Runs with PBE in Quantum ESPRESSO 7.5 are used to locate the pressure at which the volume per atom of Sr2HfTiO6 (P4/mmm) equals 12.232 Å³, within 0.060 Å³. Settings that can be run are limited to 0, 5, 10, 15 and 20 GPa.

Starting at 0 GPa, the result is 13.250 Å³. So far the value is too high. The next run uses 5 GPa, chosen because pressure lowers the volume per atom. It gives 12.876 Å³. A linear estimate gives about 13.6 GPa. Run at 15 GPa, nearest possible: 12.265 Å³. That meets the target 12.232 Å³ within tolerance. Search stopped after three runs.